## Screening crystals of space group Pmm2 that contain platinum by net spin moment per atom

The question here is which of 10 crystals of space group Pmm2 that contain platinum has a net spin moment per atom of 1.330 μB, within 0.030 μB. We calculate the net spin moment per atom one candidate at a time, with PBEsol in SIESTA. The table below lists the density of states near the Fermi level of each candidate, taken from earlier calculations.

| candidate | DOS within 0.2 eV of the Fermi level (states/eV per atom) |
|---|---|
| Mn2FePd4Pt | 0.769 |
| Fe2CoNi4Pt | 0.657 |
| Co3NiPdPt | 1.180 |
| Fe4Ni2PdPt | 0.731 |
| Mn2FeNi4Pt | 1.166 |
| FeNi6Pt | 1.250 |
| CoNiPtRu | 1.255 |
| MnCoNiPt | 1.396 |
| MnCoPt6 | 1.274 |
| Fe3NiPdPt | 0.576 |

The search draws on a trend seen in earlier results for crystals of space group Pmm2 that contain platinum: a higher density of states near the Fermi level mostly comes with a smaller net spin moment per atom. First up is Co3NiPdPt. The calculation gives a net spin moment per atom of 1.141 μB. Too low, so we pick a candidate with a lower density of states near the Fermi level. Mn2FeNi4Pt has 1.166 states/eV per atom and gives 1.312 μB. The result lies within the tolerance, which makes this crystal the answer.